We're looking through 11 crystals that contain hafnium for a phonon-limited electron mobility at 300 K of 354.6 cm²/(V s), with a tolerance of 10.0 cm²/(V s). The phonon-limited electron mobility at 300 K of each candidate is calculated with r2SCAN in VASP as we go. The mobility also draws on other calculations: HSE06 bands from VASP, and GGA electron–phonon couplings from Quantum ESPRESSO. From earlier calculations we already know the band gap of each candidate:

| candidate | structure | band gap (eV) |
|---|---|---|
| HfGaAu | half-Heusler | 0.7 |
| HfSnO3 | R3m | 3.1 |
| Hf2N2O | I4/mmm | 2.4 |
| HfPdGe | half-Heusler | 0.7 |
| HfSnO4 | Cmmm | 3.0 |
| HfAl2Ru | F-43m | 0.3 |
| HfAlAu | half-Heusler | 0.8 |
| HfGeO4 | Cmmm | 2.2 |
| HfPdSn | half-Heusler | 0.5 |
| HfInAu | half-Heusler | 0.5 |
| LiHfAlPd | F-43m | 0.9 |

So for crystals that contain hafnium, earlier results say the band gap and the phonon-limited electron mobility at 300 K mostly move in opposite directions. A larger band gap tends to mean a lower phonon-limited electron mobility at 300 K, and we pick on that basis. First up is Hf2N2O, at 182.3 cm²/(V s). This undershoots. The search turns to LiHfAlPd, whose band gap is smaller at 0.9 eV. The result is 64.5 cm²/(V s). So LiHfAlPd is a step the wrong way, which tells us there's more to this than the band gap. We need to go up, so we try HfAl2Ru, whose band gap of 0.3 eV is smaller. The calculation gives 355.3 cm²/(V s). So this is the crystal we were looking for.